Finding a crystal with a chosen band gap among crystals that contain magnesium

Here we search among 13 crystals that contain magnesium for a band gap of 8.107 eV. A result within 0.300 eV counts as a match. We calculate the candidates one after another with r2SCAN in GPAW 26.7.0. For each candidate, the mean atomic mass is already available. The table below lists it.

| candidate | mean atomic mass (u) |
|---|---|
| MgTi2ZnO6 (R3) | 28 |
| LaYMgOs (F-43m) | 111 |
| Mg3ZnSe4 (P4/mmm) | 57 |
| MgZn2CdO4 (P1) | 41 |
| Ba2MgWSe6 (Fm-3m) | 96 |
| KMgF3 (cubic perovskite) | 24 |
| MgZr (R-3m) | 58 |
| Mg2Zn2TeS3 (Amm2) | 50 |
| MgAlPt2 (P2_1) | 110 |
| Mg2HfGeO6 (R3) | 40 |
| NaMgF3 (Pnma) | 21 |
| Mg3ZnSe4 (Cmmm) | 57 |
| MgZn3SeS3 (Pm) | 49 |

When we choose among the candidates, a pattern from earlier results helps. In crystals that contain magnesium, those with a higher mean atomic mass mostly have a smaller band gap.

To begin, we calculate MgTi2ZnO6 and obtain a band gap of 3.659 eV.

Too low, so next comes NaMgF3 with a lower mean atomic mass of 21 u, giving 8.131 eV.

We can stop here: this crystal meets the target of 8.107 eV.